We want the shear strain between [0001] and [11-20] at which ScAlN2 (R-3m) has a minimum optical phonon frequency of 210 cm⁻¹, within 1 cm⁻¹. The calculations for this are done with PBEsol in Quantum ESPRESSO. We can only run the calculations at the following settings: 0, +1.12, +2.25 and +3.38 %. Values in between are not available.

For a start, we try +1.12 %, which gives 214 cm⁻¹. Too high. To see which way the value moves, we need a second run, this time at 0 %. It gives 217 cm⁻¹. Following a straight line through the last two runs, the target should be at about +2.6 %. So we try +2.25 %, the nearest available setting, and get 210 cm⁻¹. That is close enough to the target of 210 cm⁻¹, so the search stops here after three runs.